The task is to find the pressure for which the mean nearest-neighbour distance of TiAlBi2O6 (Fm-3m) equals 2.051 Å, allowing 0.001 Å. Runs are done with PBEsol in Quantum ESPRESSO. We are restricted to 0, 3, 6 and 9 GPa. Any other setting cannot be run.

At 0 GPa the result is 2.061 Å.

The result is too high, and pressure usually brings the atoms closer together. Moved to 3 GPa accordingly, which gives 2.051 Å. This is close enough to 2.051 Å, so the search ends here, after two runs.